This search looks for a crystal with a Young's modulus of 39 GPa, within 4 GPa, among 10 crystals of space group R3m. The Young's modulus is calculated with PET-MAD-S 1.6 in UPET 0.3.1, one candidate at a time.

The table below gives the known mean nearest-neighbour distance of each candidate. The values are taken from earlier calculations.

```
candidate    mean nearest-neighbour distance (Å)
Al3GaSbAs3                                  2.50
Mo4Ge3Sn                                    2.55
CoPtSeO                                     2.06
Ge2BiSb3Te8                                 3.01
GaIn4As3N2                                  2.29
Al5Sb3As2                                   2.55
Si6SnC                                      2.16
GaAlSb2                                     2.67
Li2In2Ag                                    2.83
Cd3Hg2SeS4                                  2.57
```

The choice of candidates is guided by earlier results for crystals of space group R3m. In these, the Young's modulus is mostly lower when the mean nearest-neighbour distance is larger.

The search begins with GaIn4As3N2, which gives a Young's modulus of 88 GPa. The value is too high. Cd3Hg2SeS4 is calculated next, because its mean nearest-neighbour distance of 2.57 Å is larger. The result is 38 GPa. This is the crystal the search was looking for. It was found after two runs.